Goal: a mean nearest-neighbour distance of 2.4596 Å ± 0.0020 Å for Co3Cu2 (P3m1), by varying the biaxial strain in the (0001) plane. Calculations: PBE, VASP 6.6.1. The available settings are -2, -1, 0, +1 and +2 %, and no others.

First, at 0 %, the result is 2.4714 Å.

Stretching a crystal usually moves its atoms apart. With the value too high, the search moves to -1 %, which gives 2.4600 Å.

The result is close enough to 2.4596 Å, so the search is complete after two runs.